Using MACE with MACE-MPA-0+D3(BJ), we calculate the formation energy of 9 crystals of space group C2/c, one at a time, until one reaches -3.035 eV/atom within 0.090 eV/atom. We start from the volume per atom of the candidates, as found in earlier calculations.

```
candidate,volume per atom (Å³)
NaSbO2,15.1
Zr3HfSe8,23.1
Y3InN4,14.0
Ta2O5,12.1
ScTaO4,11.1
Cd2P3I,23.6
La2SeO6,14.3
Zr3HfO8,11.4
Li2ZrO3,10.1
```

Earlier results for crystals of space group C2/c show that those with a larger volume per atom mostly have a higher formation energy, which guides our choice among them. The first result, for ScTaO4, is -3.360 eV/atom. Since the value falls short, we try Ta2O5, whose volume per atom is larger at 12.1 Å³. It gives -3.032 eV/atom. This crystal fits the search, and no further candidates need to be checked.